Among 13 films with (10-10) faces, I looked for an electron affinity of 3.888 eV to within 0.100 eV, calculating one candidate at a time with r2SCAN in the unnamed code. Here is the band gap of each candidate, as found in earlier calculations.

```
candidate         crystal structure    film  band gap (eV)
SrCa2F6(10-10)                P-3m1   6.8 Å          6.736
MgCd5SeS5(10-10)               P31m   6.2 Å          2.586
CdSe(10-10)                wurtzite   7.6 Å          1.741
LiAgCl2(10-10)                 R-3m   8.6 Å          2.434
InN(10-10)                 wurtzite  12.3 Å          0.348
SrNiO3(10-10)                P6_3mc   9.3 Å          1.684
InP(10-10)                 wurtzite  10.7 Å          1.376
Mg2SnS3(10-10)                P-3m1   6.6 Å          2.621
SiO2(10-10)                  P3_121   5.7 Å          4.149
CdTe(10-10)                wurtzite  12.1 Å          1.674
BN(10-10)                  wurtzite   8.8 Å          4.291
CsCaBr3(10-10)             P6_3/mmc  13.4 Å          4.930
AlN(10-10)                 wurtzite  10.8 Å          3.179
```

Earlier results for films with (10-10) faces show that those with a larger band gap mostly have a smaller electron affinity, and I used this to guide my choice. The first candidate is CsCaBr3(10-10), and its electron affinity comes out as 1.461 eV. That is too low, so next comes a crystal with a smaller band gap: InP(10-10), with 1.376 eV. It gives 3.987 eV. That value is what I was looking for, so the search ends with this crystal.